**Computational search for a given volume per atom in crystals of space group Pm**

The search concerns which of 11 crystals of space group Pm has a volume per atom of 14.156 Å³ to within 0.600 Å³. Candidates are evaluated one by one using PET-OMat-S in UPET. The table below lists the previously known mean atomic mass of each candidate.

| candidate | mean atomic mass (u) |
|---|---|
| AlIn5SbAs4P | 88 |
| NiPdPt2Ge4 | 106 |
| MgCdCo2O4 | 40 |
| NiPd3Pt4Si8 | 86 |
| Co3PdSi3Ge | 55 |
| Ti4Al4NiCu3 | 46 |
| Ge4Bi3SbTe10 | 129 |
| In2AsP | 84 |
| Al3InAs3P | 56 |
| Al2Ga3In3As8 | 75 |
| ZrHf2IrSi4 | 94 |

Earlier results for crystals of space group Pm show that a higher mean atomic mass mostly goes with a larger volume per atom, and this trend is used to guide the choice of candidates. The search begins with ZrHf2IrSi4, for which a volume per atom of 16.410 Å³ is calculated. As the result is too high, NiPd3Pt4Si8 is calculated next, its mean atomic mass of 86 u being lower. It yields 14.858 Å³. From a straight line through the two most recent results, a mean atomic mass of about 82 u is expected to meet the target. In2AsP (84 u) comes closest among those left and gives 28.023 Å³. This result for In2AsP runs counter to the rule of thumb, so the mean atomic mass cannot be the sole determining factor. The search continues with the remaining candidates. A lower mean atomic mass is sought next because the value is too high, and MgCdCo2O4, with a mean atomic mass of 40 u, gives 13.364 Å³. The target is estimated at a mean atomic mass of about 42 u by a straight line through the last two points, and Ti4Al4NiCu3, with 46 u, is the closest remaining choice. It gives 14.546 Å³. With this value, the target of 14.156 Å³ is reached, and this crystal was taken as the answer after five runs.